Matching a required effective electron mass within crystals that contain phosphorus

The question is which of these 11 crystals that contain phosphorus has an effective electron mass of 0.06 mₑ, within 0.01 mₑ. The effective electron mass is calculated with WC in Quantum ESPRESSO 7.5, one candidate at a time. These runs start from structures that had already been relaxed with PBEsol. Earlier calculations already provide the band gap of all candidates:

```
candidate	structure	band gap (eV)
B12SbP	R3m	2.55
AlGa2As2P	I-4m2	1.21
GaP	zinc blende	1.43
Al3Ga2InAs3P3	P1	0.99
B6P	R-3m	2.40
Ga2AsP	P-4m2	0.99
GaIn2P3	P3m1	0.47
GaInP2	P-4m2	0.86
InP	zinc blende	0.52
K4HgAsP	R3m	0.86
B3P2N	P3m1	0.68
```

In earlier results for crystals that contain phosphorus, the band gap and the effective electron mass mostly rise together. A larger band gap therefore points to a larger effective electron mass, and that guides the choice.

For AlGa2As2P, the first candidate, the result is 0.08 mₑ. That is too high, so the next pick has a smaller band gap: Al3Ga2InAs3P3, with 0.99 eV. It gives 0.10 mₑ. The value for Al3Ga2InAs3P3 went away from the target despite its band gap, so that property alone does not settle it. The search goes on from here. To bring the value down, the next candidate has a smaller band gap: GaInP2 (0.86 eV). The result is 0.08 mₑ. Drawing a straight line through the last two results gives a band gap of roughly 0.73 eV. The closest remaining match is B3P2N at 0.68 eV, with a result of 0.41 mₑ. Against the rule of thumb, B3P2N took the value further from the target. Clearly the band gap does not decide everything, and the search continues. To bring the value down, the next candidate has a smaller band gap: GaIn2P3 (0.47 eV). The result is 0.06 mₑ. This is close enough to 0.06 mₑ, and the search ends here after five runs.